### A target maximum zone-centre phonon frequency without LO shift among crystals of three elements

Among 12 crystals of three elements, I looked for one with a maximum zone-centre phonon frequency without LO shift of 165.80 cm⁻¹, within 20.00 cm⁻¹. I calculated the maximum zone-centre phonon frequency without LO shift with PET-OMat-S in UPET, one candidate at a time. From earlier calculations I already have the volume per atom of every candidate. They are listed here:

<table>
<tr><th>candidate</th><th>structure</th><th>volume per atom (Å³)</th></tr>
<tr><td>Mn3Zn2Ga</td><td>P4/mmm</td><td>13.6</td></tr>
<tr><td>BSbN2</td><td>R3m</td><td>10.8</td></tr>
<tr><td>Au3BiTe4</td><td>C2/m</td><td>28.1</td></tr>
<tr><td>Ga2NiO4</td><td>I4/mmm</td><td>10.8</td></tr>
<tr><td>V3Ni4Si</td><td>Pm</td><td>11.8</td></tr>
<tr><td>Cu2AuSn</td><td>P3m1</td><td>17.2</td></tr>
<tr><td>AlB3P4</td><td>Amm2</td><td>14.0</td></tr>
<tr><td>Ta2CoCu</td><td>P4/mmm</td><td>14.6</td></tr>
<tr><td>MgCuN</td><td>half-Heusler</td><td>11.3</td></tr>
<tr><td>Li3CoF6</td><td>R-3</td><td>10.2</td></tr>
<tr><td>TaNbC</td><td>P2/m</td><td>14.1</td></tr>
<tr><td>HfSiN2</td><td>P4/mmm</td><td>11.2</td></tr>
</table>

Among crystals of three elements, the earlier calculations mostly pair a larger volume per atom with a lower maximum zone-centre phonon frequency without LO shift. I applied this rule only to crystals of three elements when choosing the next candidate.

1. First I calculated V3Ni4Si and got 360.72 cm⁻¹.
2. Since the result was too high, the next candidate needed a larger volume per atom. I chose Cu2AuSn, with 17.2 Å³, and got 210.81 cm⁻¹.
3. Too high. I picked Au3BiTe4 next, with a larger volume per atom of 28.1 Å³, and obtained 160.00 cm⁻¹.

Since this result is within the tolerance, I stopped here. This is the crystal the search was for.